**Films with (11-20) faces and the search for a wanted ionisation energy**

Which of 16 films with (11-20) faces has an ionisation energy of 8.84 eV, within 0.10 eV? We calculate the ionisation energy with PBE in VASP 6.6.1, one candidate at a time.

The following table gives, for every candidate, the band gap known from earlier calculations.

| candidate | crystal structure | film | band gap (eV) |
|---|---|---|---|
| Zn3Se2S(11-20) | P3m1 | 8.0 Å | 2.01 |
| SiSn3(11-20) | R3m | 6.7 Å, H-capped | 0.99 |
| MgZn3Se2S2(11-20) | P3m1 | 6.0 Å | 2.41 |
| LiHF2(11-20) | R-3m | 6.1 Å | 7.54 |
| GaBP2(11-20) | P3m1 | 8.8 Å | 0.63 |
| MgZn3O4(11-20) | P3m1 | 6.6 Å | 1.76 |
| MgZrN2(11-20) | R-3m | 9.7 Å | 1.37 |
| Ga2AsN(11-20) | P3m1 | 7.3 Å | 0.55 |
| AlH3(11-20) | R-3c | 6.7 Å | 2.28 |
| Mg4SiGe(11-20) | R-3m | 9.0 Å | 0.43 |
| MnCdTe2(11-20) | R3m | 6.9 Å | 0.28 |
| Cd3TeSeS(11-20) | P3m1 | 4.4 Å | 1.98 |
| GaInAs2(11-20) | R3m | 4.2 Å | 1.52 |
| MgCd2O3(11-20) | P3m1 | 7.0 Å | 1.09 |
| ZnHgTeS(11-20) | P3m1 | 8.6 Å | 1.14 |
| In5As4N(11-20) | R3m | 6.3 Å | 0.47 |

Within films with (11-20) faces, a crystal with a larger band gap mostly also has a higher ionisation energy, according to earlier results. The choice of the next candidate rests on this.

For GaInAs2(11-20), our first candidate, the calculation yields 5.19 eV. Since the result falls short of the target, the next candidate has a larger band gap. We take LiHF2(11-20) (7.54 eV) and find 8.90 eV. With this crystal the search reaches its goal. It takes two runs in all.